Calculations with LDA in CP2K, done for one candidate at a time, are used to find which of 10 films that contain zinc has an ionisation energy of 9.318 eV, within 0.060 eV. All calculations use structures relaxed beforehand with PBE.

Listed below is the band gap for each candidate, as found in earlier calculations.

```
candidate,crystal structure,film,band gap (eV)
ZnHg4Te5(100),I-4m2,9.3 Å,0.7
MgZn3SeS3(11-20),R3m,3.9 Å,2.9
ZnCd2Hg2Te5(11-20),R3m,9.3 Å,1.1
ZnCd2SeS2(11-20),P3m1,6.2 Å,1.7
TiZnO3(0001),R-3,18.8 Å,3.0
Zn4TeSeS2(010),Cm,4.0 Å,2.6
MgZnF4(100),P-42_1m,4.7 Å,4.5
Zn3Cd2TeSe4(100),Imm2,4.2 Å,2.0
MgZn2O3(010),–,"15 Å, Zn at the surface",1.4
Mg3Zn4Cd2O9(010),–,"15 Å, Cd at the surface",0.8
```

For films that contain zinc, earlier results point to a trend: a larger band gap mostly comes with a higher ionisation energy. The choice of candidates follows it. Starting with TiZnO3(0001), the calculation gives 6.832 eV. This is too low, so a crystal with a larger band gap comes next: MgZnF4(100), whose band gap is 4.5 eV. It gives 9.309 eV. That is close enough to 9.318 eV, so the search stops after two runs.